Here we look for the share of Mo replaced by Ag at which the density of states near the Fermi level of MoP2 (Cmc2_1) equals 0.285 states/eV per atom, within 0.008 states/eV per atom, based on r2SCAN calculations in VASP. Runs are available only at the following settings: 0, 8.33, 12.5 and 25 %.

The search starts at 12.5 %, which gives 0.264 states/eV per atom. Since the result lies below the target and one run says nothing about the trend, a second run is made at 0 %. It yields 0.167 states/eV per atom. The step went in the wrong direction, so the search turns around to 25 %, which gives 0.303 states/eV per atom. Here the search runs out of settings. The result for 12.5 % and the result for 25 % sit on either side of 0.285 states/eV per atom, but neither is within the tolerance. Of the two, 25 % comes closest with 0.303 states/eV per atom. Joining the two results with a straight line reaches 0.285 states/eV per atom near 19.2 %.